To find the share of Mg replaced by Hf at which MgB2 (P6/mmm) has a lattice parameter c of 3.449 Å (within 0.003 Å), I ran a series of PBEsol calculations in VASP 6.6.1. No settings other than 0, 33.3, 66.7 and 100 % can be used for the runs.

At 0 %, the calculation gives 3.504 Å. An extreme setting was used first, and the value it produced is too high. The remaining options are all on one side, so the next run is at 33.3 %, with the result 3.473 Å.

A straight line through the last two runs reaches the target at about 59 %. The nearest available setting is 66.7 %, which gave 3.468 Å. Still short of the target, though moving the right way. A run further along, at 100 %, gave 3.451 Å. The result is within the tolerance, which ends the search after four runs.